We want to find the pressure at which HfSnO4 (Cmmm) has a density of 8.276 g/cm³, give or take 0.010 g/cm³. To find it, we run PBEsol in GPAW. The set of possible runs is limited to 0, 2.5, 5 and 7.5 GPa.

So first we try 0 GPa. That gives 8.085 g/cm³.

The value so far is too low. We know that pressure raises the density, so the next setting should lie on the side that corrects this. That points to 5 GPa, which gives 8.273 g/cm³. This result is within the tolerance, which ends the search.